## Volume per atom of YScTaNbO8 (P2) as a function of strain along [001] under uniaxial stress

The question is which strain along [001] under uniaxial stress brings the volume per atom of YScTaNbO8 (P2) to 11.819 Å³, within 0.007 Å³. It is answered with PBEsol in VASP 6.6.1. The data set covers -3.6, -2.4, -1.2 and 0 % and no other settings.

The first run, at 0 %, gives 11.962 Å³. The last value was too high. It is known that stretching a crystal usually gives it more volume. The next run therefore uses -2.4 %, and the result is 11.855 Å³. A linear estimate places the target at about -3.2 %. So the next run is at -3.6 %, which gives 11.822 Å³. That is within the tolerance. In total the search took three runs.